Search among crystals that contain lead for a crystal with a given Grüneisen parameter

Calculations with PET-OMAD-S in UPET were run on one candidate at a time to find which of 10 crystals that contain lead had a Grüneisen parameter of 1.472, within 0.030.

For each candidate, Debye temperature was available from earlier calculations and is shown here.

```
candidate           elastic Debye temperature (K)
Mg4GePb (P4/mmm)                            298.9
Na2CdPb (F-43m)                             150.4
CaMo2PbO8 (I-4)                             321.4
Ca3PbS4 (Pm-3m)                             338.5
Ca3PbSe4 (Pm-3m)                            266.4
MoPbO4 (I4_1/a)                             258.6
Sn3PbTe4 (Pm-3m)                            182.5
SnPb3 (Cu3Au type)                          101.6
Mg3PbSe4 (Pm-3m)                            286.1
Lu3PbC (Pm-3m)                              270.3
```

Candidates were picked using a trend seen in earlier results for crystals that contain lead, where those with a higher Debye temperature mostly showed a smaller Grüneisen parameter.

The search began with Mg3PbSe4, whose Grüneisen parameter came out as 2.218. Since the last result exceeded the target, CaMo2PbO8 was tried next, as its Debye temperature of 321.4 K was higher. It gave 1.478. The search ended with CaMo2PbO8, which gave 1.478 and met the target of 1.472.